Which of the crystals that contain palladium has the wanted elastic constant C12

We want to find, among 12 crystals that contain palladium, a crystal whose elastic constant C12 is 117.72 GPa, allowing 4.00 GPa. The elastic constant C12 is calculated for one candidate after another with PET-MAD-S 1.6 in UPET.

From earlier calculations we already know the volume per atom of every candidate. They are collected here.

| candidate | volume per atom (Å³) |
|---|---|
| SrPd2GeAs (I4mm) | 19.9 |
| InAu3Pd4 (P-3m1) | 19.4 |
| InPd2 (P6_3/mmc) | 16.7 |
| YCdPd (half-Heusler) | 24.4 |
| SrPdP (P6_3/mmc) | 21.9 |
| Cu3Pd (Cu3Au type) | 12.4 |
| YPdGe (half-Heusler) | 21.8 |
| Sc2ZnPd (Heusler) | 18.1 |
| CaZrPd4Bi2 (R-3m) | 20.6 |
| AgAuPdSn2 (P3m1) | 20.8 |
| ZrPdSn (half-Heusler) | 21.4 |
| K4PdPt (R-3m) | 36.6 |

We are guided by earlier results for crystals that contain palladium, in which those with a larger volume per atom mostly show a lower elastic constant C12.

The first candidate is Sc2ZnPd, and its elastic constant C12 comes out as 70.75 GPa. That is too low, so we turn to a crystal with a smaller volume per atom: Cu3Pd, whose volume per atom is 12.4 Å³. It gives 117.08 GPa. This is the crystal we were looking for, and the search ends here.